The volume per atom of Lu2ScGaO6 (P-6m2) is to be brought to 12.57 Å³, within 0.01 Å³, by choice of the strain along [1-100] under uniaxial stress. Runs at several settings are calculated with PET-MAD-S 1.6 in UPET 0.3.1. The runs are restricted to 0, +1.5, +3 and +4.5 %.

A starting run at +1.5 % yields 12.51 Å³. It is known that stretching a crystal usually gives it more volume. With the current value too low, the search was therefore moved to +3 %, which gave 12.58 Å³. The result lies close enough to the target, and no further runs are needed. In total, two runs were made.